Runs at different values of the pressure were performed with PBEsol in VASP in order to bring the volume per atom of Y2CdSe4 (P3m1) to 32.0 Å³, within 0.1 Å³. The settings accessible to the calculations are restricted to 0, 0.5, 1 and 1.5 GPa.

Starting at 0 GPa, the calculation yields 32.7 Å³.
Because pressure lowers the volume per atom, and the current value is too high, the search was moved to 1 GPa. There, 32.0 Å³ was obtained.
This is within the tolerance of the target, 32.0 Å³, and the search was ended after two runs.